At which share of Nb replaced by Mo does the lattice parameter a of NbB2 (P6/mmm) reach 3.10 Å, within 0.01 Å? We answer this with PET-OMAD-S calculations in UPET 0.3.1. Only the settings 0, 33.3, 66.7 and 100 % are available for runs.

At 100 %, the calculation gives 3.02 Å. Since the first run already sat at the end of the range and fell short of the target, only settings on one side are left. Next is 66.7 %: 3.04 Å.

The last step went the right way but not far enough, so the next run is at 0 %. It gives 3.10 Å. The result lies within the tolerance, and the search ends after three runs.

The table below lists all runs described above, in the order in which they were made.

\begin{tabular}{lr}
\hline
share replaced (\%) & a (Å) \\
\hline
100 & 3.02 \\
66.7 & 3.04 \\
0 & 3.10 \\
\hline
\end{tabular}